Determination of the pressure that gave NaLaSn2O6 (Fm-3m) the wanted band gap

At which pressure does the band gap of NaLaSn2O6 (Fm-3m) come to 2.564 eV, within 0.030 eV? LDA calculations in VASP were used to find out. The available runs covered 0, 2.5, 5, 7.5 and 10 GPa, and nothing in between or beyond.

The first run, at 0 GPa, gave 1.937 eV. Since the first run was already at the limit of the range and gave too low a value, the remaining settings all lay in one direction. 5 GPa was selected next. Result: 2.302 eV. By linear estimate from the two latest runs, the target lay near 8.6 GPa. The next run used 7.5 GPa and gave 2.475 eV. Moving further in the same direction, a run at 10 GPa yielded 2.642 eV. No setting met the tolerance. The target of 2.564 eV lay between the results for the neighbouring settings 7.5 GPa and 10 GPa, but neither result was close enough. The closest was 10 GPa, with 2.642 eV. Linear interpolation between the two put the target at about 8.8 GPa.